One at a time, 10 crystals that contain titanium are calculated with PET-MAD-S 1.6 in UPET until one reaches a mean nearest-neighbour distance of 2.165 Å, within 0.030 Å.

The table lists the known mean atomic mass of each candidate.

| candidate | mean atomic mass (u) |
|---|---|
| TiO (C2/m) | 32 |
| Ti2TaSi3C6 (P3m1) | 36 |
| TiZnCu2Se4 (I-4) | 70 |
| TiC (zinc blende) | 30 |
| TiTaAl6 (P-6m2) | 49 |
| TiTaNbC3 (I4mm) | 60 |
| TiNb2N3 (P-3m1) | 46 |
| TiV3Rh12 (Im-3m) | 90 |
| Mg3Ti2O7 (Cmc2_1) | 23 |
| TiWSi2Ge2 (F222) | 72 |

For crystals that contain titanium, earlier results show mean atomic mass and mean nearest-neighbour distance mostly rising together. A higher mean atomic mass therefore points to a larger mean nearest-neighbour distance.

The first candidate is TiC, with a mean nearest-neighbour distance of 2.042 Å. A higher mean atomic mass should raise the result, so Ti2TaSi3C6 (36 u) follows and gives 1.949 Å. The result for Ti2TaSi3C6 moved away from the target, against the rule of thumb, so the mean atomic mass is not all that counts. The search goes on. A higher mean atomic mass should raise the result, so TiTaAl6 (49 u) follows and gives 2.720 Å. Linear estimate: a mean atomic mass of about 40 u. Nearest remaining candidate: TiNb2N3, at 46 u, giving 2.165 Å. That matches the target of 2.165 Å, so this is the crystal sought. The search ends after four runs.